### Searching crystals that contain hafnium for a chosen formation energy

The goal is a formation energy of -0.939 eV/atom, with a tolerance of 0.100 eV/atom, among 12 crystals that contain hafnium. We work through them one by one with LDA calculations in GPAW. Earlier calculations give us the mean nearest-neighbour distance for each candidate. They are collected here:

| candidate | mean nearest-neighbour distance (Å) |
|---|---|
| SrHfTiPbO6 (F-43m) | 2.120 |
| HfRhAs (half-Heusler) | 2.587 |
| Hf3Ag3Sn2 (P4mm) | 2.870 |
| HfN (rock salt) | 2.234 |
| HfS2 (CdI2 type) | 2.512 |
| HfSi (Cmmm) | 2.703 |
| ZrHf2NbO8 (Pmm2) | 2.045 |
| HfTiPb2O6 (Pmm2) | 2.023 |
| Y4ZrHfSi2O14 (Cm) | 1.841 |
| Hf3Mo3C2N4 (P3m1) | 2.195 |
| Zr2HfN3 (I4/mmm) | 2.231 |
| HfO2 (rutile) | 2.065 |

The choice is guided by earlier results for crystals that contain hafnium, in which a larger mean nearest-neighbour distance mostly came with a higher formation energy.

First we calculate HfS2. The result is -1.706 eV/atom. Since that's too low, we look for a larger mean nearest-neighbour distance. For HfSi the mean nearest-neighbour distance is 2.703 Å, and the result is -0.538 eV/atom. If we draw a straight line through the last two points, the target sits at a mean nearest-neighbour distance near 2.637 Å. The closest remaining candidate is HfRhAs, at 2.587 Å, which gives -0.985 eV/atom. This result falls within the tolerance, which makes this crystal the one being looked for.